For Al2GaAs3 (Imm2), the biaxial strain in the (001) plane is sought that gives a minimum direct gap of 1.00 eV, with a tolerance of 0.02 eV. All runs use PBE+D3(BJ) in VASP. Geometries were taken from a prior relaxation with PBEsol. No setting other than 0, +1, +2 and +3 % can be used in the runs.

Starting at 0 %, the calculation yields 1.39 eV.

The first run used an end setting of the range and its result was too high, so only settings on one side remain. The next is +2 %, which gives 1.12 eV.

Estimate (straight line through the last two runs): about +2.9 %. Next run at +3 %, nearest available. Result: 0.99 eV.

The value is within the tolerance, which ends the search after three runs.

All calculations performed are summarised in the following table, in chronological order.

```json
[
  {"strain (%)": 0, "minimum direct gap (eV)": 1.39},
  {"strain (%)": 2, "minimum direct gap (eV)": 1.12},
  {"strain (%)": 3, "minimum direct gap (eV)": 0.99}
]
```